Searching crystals that contain indium for a set band gap

Which of 10 crystals that contain indium had a band gap of 1.66 eV, within 0.07 eV? We calculated one candidate after another with r2SCAN in VASP 6.6.1. The geometries used here came from an earlier relaxation with PBEsol.

For guidance, the mean atomic mass was already available for every candidate, as listed.

```
candidate,structure,mean atomic mass (u)
Al5In3Sb4As2P2,Cm,73.6
Ga3InCu4O8,P-3m1,44.1
AlIn5Bi6,P-4m2,154.6
AlGa2InP4,Pm,50.6
Al3Ga2In3P3N5,Cm,45.5
Al2Ga2In3As7,R3m,75.9
InPt3,Cu3Au type,175.0
Al3InCd2O8,Cm,39.2
Li4In2CoAg,R3m,53.0
ScGa2InN4,R-3m,44.4
```

Earlier results for crystals that contain indium showed that those with a higher mean atomic mass mostly had a smaller band gap, and this guided the choice.

For the first candidate, Al2Ga2In3As7, the band gap came out as 0.51 eV.

To bring the value up, we picked Al3InCd2O8, with a lower mean atomic mass of 39.2 u, and obtained 1.70 eV.

It met the target of 1.66 eV, so no further crystals were examined.